### Which of the crystals of four elements has the wanted formation energy

Question: which of 10 crystals of four elements has a formation energy of -2.57 eV/atom, within 0.10 eV/atom? We calculate the formation energy one candidate at a time, using PBEsol in VASP 6.6.1.

Earlier calculations give the mean nearest-neighbour distance of each candidate. The table below lists them.

| candidate | structure | mean nearest-neighbour distance (Å) |
|---|---|---|
| ZnCd5Se4S2 | P3m1 | 2.541 |
| Sr2VGaO6 | P4/mmm | 2.034 |
| Co3Ni2IrRu2 | Pmmm | 2.512 |
| Sr2CrAuO4 | P4/mmm | 2.203 |
| LaAlCu2O4 | C2/m | 1.892 |
| YV2BiO8 | I-4 | 1.836 |
| In4Sb2AsP | P3m1 | 2.672 |
| TiNb2VO8 | C2/m | 1.977 |
| Li4Mn4As3P | P4mm | 2.477 |
| MgZn2Cd3S6 | P3m1 | 2.410 |

In earlier results for crystals of four elements, candidates whose mean nearest-neighbour distance is larger mostly have a formation energy that is higher. We rely on this when choosing. First up is Co3Ni2IrRu2, with a formation energy of 0.12 eV/atom. Above target. The next choice is YV2BiO8, with a smaller mean nearest-neighbour distance of 1.836 Å. Its result is -2.57 eV/atom. This crystal meets the target of -2.57 eV/atom within the tolerance. We stop here, after two runs.